A search through crystals of three elements for a wanted band gap

To find the crystal among 13 crystals of three elements whose band gap is 2.6 eV, within 0.1 eV, the candidates were calculated one by one with ABINIT 10.8.3 at the PBEsol level.

The formation energy of each candidate is already known from earlier calculations and is listed in the table below.

| candidate | formation energy (eV/atom) |
|---|---|
| HfCoB (P-62m) | -0.7085 |
| HfSnO4 (I4_1/amd) | -2.3949 |
| YGa5N6 (P-3m1) | -0.3857 |
| MgSiO3 (R-3) | -2.8344 |
| LiBeN (P2_1/c) | -0.9540 |
| TaNbAl6 (Cmmm) | -0.3785 |
| TiAlO3 (R-3) | -2.9971 |
| LuGaO3 (C2/m) | -2.6645 |
| Ti2VC3 (I4/mmm) | -0.7686 |
| Li3BiO4 (Pmn2_1) | -1.5278 |
| In2BP3 (I-4m2) | 0.0553 |
| In2BSb3 (I-4m2) | 0.2910 |
| TiV2Si6 (C222) | -0.6175 |

For crystals of three elements, earlier results indicate that a higher formation energy usually goes together with a smaller band gap. This helped in deciding which candidate to try.

I started with In2BP3, and its band gap comes out as 0.2 eV. The result is too low, which points to a lower formation energy. The next candidate is therefore LiBeN, with a formation energy of -0.9540 eV/atom, and it gives 2.6 eV. LiBeN meets the target with 2.6 eV, so the search ends after two runs.